We sought the biaxial strain in the (111) plane at which the volume per atom of AlP (zinc blende) reaches 20.311 Å³, within 0.050 Å³, using PBEsol calculations in GPAW. Only the settings -1.6, -0.8, 0, +0.8 and +1.6 % are accessible in the present set of runs.

A first calculation at 0 % results in 20.535 Å³. At this stage the result was too high. It is known that stretching a crystal usually gives it more volume, so -1.6 % was chosen next, giving 20.069 Å³.

A straight line through the last two runs reaches the target at about -0.77 %. The nearest available setting, -0.8 %, gives 20.301 Å³. Since this result is within the tolerance, no further runs were needed. In total, the search took three runs.